**Tuning the mean nearest-neighbour distance of Ti4C3N (R-3m) by biaxial strain in the (0001) plane**

We search for the biaxial strain in the (0001) plane that brings the mean nearest-neighbour distance of Ti4C3N (R-3m) to 2.116 Å ± 0.001 Å, using GFN1-xTB in tblite 0.8.0. Calculations are available only at -0.75, 0, +0.75 and +1.5 %.

The first run, at +1.5 %, gives 2.126 Å. The current value is too high. It is known that stretching a crystal usually moves its atoms apart. Accordingly, 0 % comes next and yields 2.114 Å. The results at 0 % and +1.5 % bracket the target. A run at +0.75 %, in between, yields 2.120 Å. Neither 0 % nor +0.75 % gives a result within the tolerance, although the target of 2.116 Å lies between them and no setting exists in between. The best is 0 %, with 2.114 Å. A straight line through both results meets the target at roughly +0.25 %.